## Which of the crystals of two elements has the maximum zone-centre phonon frequency without LO shift I want?

I look for a maximum zone-centre phonon frequency without LO shift of 155.6 cm⁻¹, within 8.0 cm⁻¹, among 8 crystals of two elements. The calculations are done with PET-MAD-S 1.6 in UPET, one crystal at a time. The table below lists the mean nearest-neighbour distance of every candidate, taken from earlier calculations.

| candidate | structure | mean nearest-neighbour distance (Å) |
|---|---|---|
| InAs | wurtzite | 2.6423 |
| SnSb | rock salt | 3.0615 |
| Sn3Sb4 | P6_3/m | 2.8633 |
| PtPb4 | Ccce | 2.9119 |
| NbMo3 | Immm | 2.7389 |
| ZrO2 | rutile | 2.1052 |
| RbF | rock salt | 2.8114 |
| Ti3Ir | Pm-3n | 2.5753 |

Earlier results for crystals of two elements show that those with a larger mean nearest-neighbour distance mostly have a lower maximum zone-centre phonon frequency without LO shift. I use this to guide my choice. To begin, I calculate PtPb4 and obtain a maximum zone-centre phonon frequency without LO shift of 106.8 cm⁻¹. The value falls short, so I look for a smaller mean nearest-neighbour distance and pick RbF, at 2.8114 Å. Its result is 160.0 cm⁻¹. That meets the target 155.6 cm⁻¹ within the tolerance, so the search ends with this crystal.